Which of 12 crystals of the CsCl type that contain silicon has a lattice parameter a of 2.91 Å, within 0.03 Å? We calculate the lattice parameter a with PET-OMAD-S in UPET, one candidate at a time. The mean atomic mass is already known for each candidate. The table lists it.

| candidate | mean atomic mass (u) |
|---|---|
| PdSi | 67.25 |
| IrSi | 110.15 |
| GaSi | 48.90 |
| RuSi | 64.58 |
| OsSi | 109.16 |
| SiSn | 73.40 |
| SiPb | 117.64 |
| PtSi | 111.58 |
| MnSi | 41.51 |
| FeSi | 41.97 |
| WSi | 105.96 |
| CuSi | 45.82 |

In crystals of the CsCl type that contain silicon, mean atomic mass and lattice parameter a mostly rise together: a higher mean atomic mass goes with a larger lattice parameter a. Earlier results show this, and we use it here.

The first candidate is FeSi. Its lattice parameter a comes out at 2.73 Å. The result is below the target. Next: a crystal with a higher mean atomic mass, namely PdSi (67.25 u). Result: 3.03 Å. A straight line through the last two results reaches the target at a mean atomic mass near 57.14 u. The closest candidate still left is RuSi (64.58 u), which gives 2.91 Å. That matches the target. The search stops here.